Among 13 crystals of two elements, we seek one whose density is 11.4 g/cm³, to within 0.3 g/cm³. Runs in the unnamed plane-wave code with PBE give the density candidate by candidate. For every candidate, the mean atomic mass is known in advance:

```
candidate            mean atomic mass (u)
Sn3C2 (P6/mmm)                      76.03
MoPb2 (P6/mmm)                     170.12
CsLi2 (Pn-3m)                       48.93
NbCu2 (cubic Laves)                 73.33
SrO2 (P-3m1)                        39.87
VTl (P4/mmm)                       127.66
V3F (R-3m)                          42.96
AlPd4 (I4/mmm)                      90.53
W2C3 (Cmmm)                         80.74
CdTe3 (Im-3m)                      123.80
BaO (NiAs type)                     76.66
Zn2N (P4/mmm)                       48.26
Si3As2 (P-3m1)                      46.82
```

Among crystals of two elements, earlier results show that a higher mean atomic mass mostly goes with a higher density. This guides the choice.

1. For CsLi2, the first candidate, the calculation gives 0.8 g/cm³.
2. That is too low, so the next candidate has a higher mean atomic mass: VTl, at 127.66 u. It gives 11.5 g/cm³.

That is within the tolerance, so this crystal is the one sought. The search stops here.